### Searching films that contain barium for a target surface energy

The task is to find, among 14 films that contain barium, a crystal with a surface energy of 1.45 J/m², within 0.04 J/m². Each candidate is calculated in turn with PET-MAD-S 1.6+D3(BJ) in UPET 0.3.1.

Here is the mean nearest-neighbour distance of each candidate, as found in earlier calculations.

```
candidate,crystal structure,film,mean nearest-neighbour distance (Å)
BaMgC2O6(11-20),R-3m,7.6 Å,1.4908
BaTiS4(001),C2/c,11.1 Å,2.3130
BaO2(110),I4/mmm,13.3 Å,1.8742
BaAl2Te4(100),I422,16.9 Å,2.7581
BaCaF4(11-20),R-3m,6.2 Å,2.3562
Ba2MgSO6(110),Fm-3m,5.5 Å,1.9098
BaZnPF(100),P4/nmm,6.3 Å,2.4461
Ba2LaNbO6(010),C2/m,12.3 Å,2.1540
Ba2CaMoO6(110),Fm-3m,9.0 Å,2.1120
Ba2S3(110),I4_1md,6.5 Å,2.6583
BaSrSi4(110),C222_1,13.3 Å,2.6532
BaGa2As2(010),P2_1/c,20.2 Å,2.6062
BaSrBi(100),Imm2,7.7 Å,3.4826
BaSrCl2F2(110),Imma,8.6 Å,2.6319
```

Earlier results give us a hint for films that contain barium. Those whose mean nearest-neighbour distance is larger mostly have a surface energy that is lower, so we pick candidates with that in mind.

First up is BaSrSi4(110). Its surface energy is 0.97 J/m². Too low. We move to Ba2MgSO6(110), whose mean nearest-neighbour distance is smaller at 1.9098 Å, and get 1.45 J/m². That matches the target of 1.45 J/m², so this is the crystal we were looking for, found after two runs.